Adjustment of the pressure of TiSi2 (Fddd) by biaxial strain in the plane normal to [001]

The question addressed here is what biaxial strain in the plane normal to [001] gives TiSi2 (Fddd) a pressure of -8.4 GPa, within 0.7 GPa. It is answered by a sequence of r2SCAN calculations in the unnamed code. Calculations are available only at the following settings: -4.81, -4.33, -2.91, -0.52, -0.48, +1.93, +2.23, +3.56 and +4.91 %.

Starting at +2.23 %, the value obtained is -4.4 GPa. So far the result is too high. It is known that stretching a crystal lowers the pressure in it. The search therefore moves to +4.91 %, which yields -8.3 GPa. The result is within the tolerance, so no further run is needed. In total, two runs were made.